Calculations with PET-OMAD-S, performed in UPET for one candidate at a time, are used to find which of 16 crystals of space group Cm has a maximum zone-centre phonon frequency without LO shift of 1360.35 cm⁻¹ to within 20.00 cm⁻¹.

Known values of the mean atomic mass are listed for each candidate in the table below.

```
candidate,mean atomic mass (u)
Ti4Al3Mo,46.0
Al3B3As2N4,26.6
Al2CuAg,56.3
WSiC2,59.0
Sn4Se3S5,72.7
TaNbWP3,91.8
AlIn4P5,64.1
MgAl4SnN6,27.9
PdWSi,106.1
AlGa4As2P3,54.9
Zr2HfWC4,74.1
In2Ag2Sn,112.8
YGa2InN4,49.9
HfCu,121.0
YScIn4N6,56.4
Li2HgSnSe3S,75.3
```

Earlier results for crystals of space group Cm show that those with a higher mean atomic mass mostly have a lower maximum zone-centre phonon frequency without LO shift. This guides the choice of candidates.

For AlIn4P5, the first candidate, the maximum zone-centre phonon frequency without LO shift comes out as 406.10 cm⁻¹.

As the result falls short of the target, the next candidate should have a lower mean atomic mass. Al3B3As2N4, at 26.6 u, is chosen and yields 1356.84 cm⁻¹.

This crystal therefore meets the target of 1360.35 cm⁻¹, and the search concludes after two runs.